**Finding the biaxial strain in the (001) plane at which CdTe (zinc blende) reaches a target strain normal to the plane**

To find the biaxial strain in the (001) plane at which the strain normal to the plane of CdTe (zinc blende) is -1.7 %, within 0.2 %, I ran a series of calculations with Stillinger-Weber in LAMMPS 22 Jul 2025. Bear in mind that the calculations can be set up at -2, -1, +1 and +2 % and at no other settings.

At -1 %, the first calculation came out at 0.9 %. Since the value was too high and a crystal that is stretched in a plane usually gets thinner across it, the sensible next step was +2 %. It gave -1.8 %.

Since this lies within the tolerance, the search was complete after two runs. An interpolation between the runs puts exactly -1.7 % at around +1.89 %.